**Transverse speed of sound of InAs (zinc blende) as a function of share of As replaced by P**

For InAs (zinc blende), the share of As replaced by P is varied until the transverse speed of sound is within 0.030 km/s of 1.961 km/s. The runs use MACE-MPA-0 in MACE. The available settings are limited to 0, 25, 50, 75 and 100 %.

The initial run is at 75 %. It gives 2.353 km/s. This is above the target, and one run does not show which direction lowers it, so a second run is made at 25 %. It gives 2.093 km/s.

The previous step did not go far enough, so 0 % is tried next, with the result 1.966 km/s. With this result the target of 1.961 km/s is met within the tolerance, after three runs in total.